The question addressed here is the biaxial strain in the (0001) plane needed for the strain normal to the plane of Y (hcp) to reach 0.5 % within 0.1 %. It is answered by r2SCAN calculations run in VASP. Calculations are available only at -2, -1, +1 and +2 %.

At +1 %, the starting point, the value is -0.5 %. So far the value is too low. It is known that a crystal that is stretched in a plane usually gets thinner across it. The next run accordingly used -1 % and obtained 0.5 %. With this result inside the tolerance, the search is complete.